Searching crystals of space group Cmcm for a given longitudinal speed of sound

Candidates: 9 crystals of space group Cmcm. Target longitudinal speed of sound: 3.7 km/s, within 0.2 km/s. Method: MACE-MPA-0 in MACE 0.3.16, one candidate at a time. The table lists the mean nearest-neighbour distance for each candidate. The values come from earlier calculations.

```
candidate	mean nearest-neighbour distance (Å)
GdYCuO4	2.131
Na2SnO3	2.089
MgVO3	1.858
BaCdSO	2.470
Ba2SrO3	2.671
ThAl2Pt	2.805
MgHf2O5	2.032
Al2SiO5	1.791
Li4SiO4	1.803
```

Earlier results for crystals of space group Cmcm show a trend. Those with a larger mean nearest-neighbour distance mostly have a lower longitudinal speed of sound. This guides the choice.

The opening candidate, GdYCuO4, yields 5.8 km/s.

The result is too high. Next is BaCdSO, with a larger mean nearest-neighbour distance (2.470 Å). It gives 3.8 km/s.

This crystal meets the target of 3.7 km/s. The search stops.